I searched for the pressure at which the calculated band gap of LaNb2AgO7 (I-4m2) equals 0.490 eV within 0.030 eV. All runs used PBEsol in VASP 6.6.1. I could run the calculations only at the following settings: 0, 2.5, 5, 7.5 and 10 GPa.

I began at 0 GPa, which gave 0.830 eV. Since the first result, taken at the outermost setting, was too high, only one direction was left to explore. The next run used 2.5 GPa and returned 0.650 eV. A linear estimate from the last two results puts the target near 4.7 GPa. I used the closest available setting, 5 GPa, which gave 0.485 eV. With this value inside the tolerance, I ended the search, having made three runs.